One at a time, 10 crystals that contain tantalum are calculated with PET-OMat-S in UPET until one shows a Debye temperature of 551 K, within 8 K. The following table gives the known mean atomic mass of each candidate.

| candidate | structure | mean atomic mass (u) |
|---|---|---|
| Ta2Si3C5 | R3m | 50.6 |
| TaAgIrMo | Pmm2 | 144.2 |
| TiTa2NbO8 | Pmmm | 52.6 |
| Ta2Nb2WMoC3N3 | Cm | 75.5 |
| Ta3ZnGa | Cmmm | 135.6 |
| TaVMo8Si3Ge3 | C2 | 81.4 |
| TaCo4Mo | F-43m | 85.4 |
| TaNbCo4 | R-3m | 84.9 |
| TaCo2Ni | Pmm2 | 89.4 |
| ZrTa2N3 | P-3m1 | 82.5 |

For crystals that contain tantalum, earlier results indicate that the Debye temperature is mostly lower where the mean atomic mass is higher. The search uses this as a guide.

To begin with, TaNbCo4 is calculated and yields 456 K.

Next, because the value is too low, comes Ta2Si3C5, whose mean atomic mass of 50.6 u is lower. Its result is 553 K.

The crystal thus meets the target within the tolerance, and the search ended.